### A search of films with (100) faces that contain oxygen by ionisation energy

There are 12 films with (100) faces that contain oxygen to choose from. The target is an ionisation energy of 4.6 eV, with a tolerance of 0.2 eV. The candidates are calculated one after another with r2SCAN in the unnamed plane-wave code. Earlier calculations provide the mean nearest-neighbour distance of all candidates. These values are listed below.

| candidate | crystal structure | film | mean nearest-neighbour distance (Å) |
|---|---|---|---|
| Ba2ZrO4(100) | I4/mmm | 10.4 Å | 2.2376 |
| SrZnO2(100) | Pnma | 14.5 Å | 2.0589 |
| Sr2ZrTiO6(100) | I4/m | 8.5 Å | 2.0463 |
| AlGaTeO6(100) | P-42_1m | 9.1 Å | 1.8745 |
| GaInO3(100) | C2/m | 19.1 Å | 1.9006 |
| ThAgPO(100) | P4/nmm | 7.9 Å | 2.4116 |
| LaClO(100) | P4/nmm | 6.2 Å | 2.5612 |
| KLaTiO4(100) | P4/nmm | 9.5 Å | 2.1053 |
| SrBiClO2(100) | Cmcm | 8.5 Å | 2.3899 |
| HgSO4(100) | Pmn2_1 | 9.8 Å | 1.6104 |
| LaTaSi2O8(100) | I-4m2 | 6.9 Å | 1.7242 |
| Sr2Fe2Se2OF2(100) | I4/mmm | 4.0 Å | 2.3093 |

The choice of candidate follows earlier results. For films with (100) faces that contain oxygen, the ionisation energy mostly falls as the mean nearest-neighbour distance rises.

The search begins with ThAgPO(100). Its ionisation energy is 3.3 eV. Since the value is too low, the search moves to a smaller mean nearest-neighbour distance. The next candidate is Ba2ZrO4(100), with 2.2376 Å. It gives 3.9 eV. Following a linear estimate, the target should lie at a mean nearest-neighbour distance of about 2.0346 Å. No remaining crystal is closer to this than Sr2ZrTiO6(100), at 2.0463 Å. Its result is 6.3 eV. From the last two results, a straight line points to a mean nearest-neighbour distance near 2.1818 Å. Among those left, KLaTiO4(100) has the closest value, 2.1053 Å. The calculation gives 4.6 eV. The target of 4.6 eV is met within the tolerance. The search over crystals took four runs.